Goal: find the thickness of a film with (10-10) faces that gives InP (wurtzite) a minimum direct gap of 1.279 eV, to within 0.050 eV. Method: PBE+D3(BJ) in GPAW. The atomic positions and cells were first relaxed with PBE. The available settings are 3.6, 7.3, 10.9 and 14.6 Å. No other values can be run.

Starting at 3.6 Å gives 1.918 eV. The first run used the setting at one end of the range, and its value came out too high. Only settings on one side remain, so 10.9 Å is next. It gives 1.027 eV. Between 3.6 Å and 10.9 Å the value passes the target. The next run, at 7.3 Å, gives 1.256 eV. The result lies within the tolerance, so the search is over.

All runs so far are collected in the table below, in order.

| thickness (Å) | minimum direct gap (eV) |
|---|---|
| 3.6 | 1.918 |
| 10.9 | 1.027 |
| 7.3 | 1.256 |